Goal: find the share of Ti replaced by Zr at which the volume per atom of TiCoSb (half-Heusler) reaches 17.2 Å³, within 0.1 Å³. Calculations with r2SCAN in the unnamed plane-wave code answer this. The settings open to us are limited to 0, 25, 50, 75 and 100 %.

The first run, at 100 %, gives 18.6 Å³. Since the first run was at the end of the range and already came out too high, the search can move in one direction only. 75 % gives 18.2 Å³.

Not far enough yet. The next run, further along at 25 %, gives 17.2 Å³. Target reached within the tolerance after three runs, so no further runs are needed.

Full run list, in order:

| share replaced (%) | volume per atom (Å³) |
|---|---|
| 100 | 18.6 |
| 75 | 18.2 |
| 25 | 17.2 |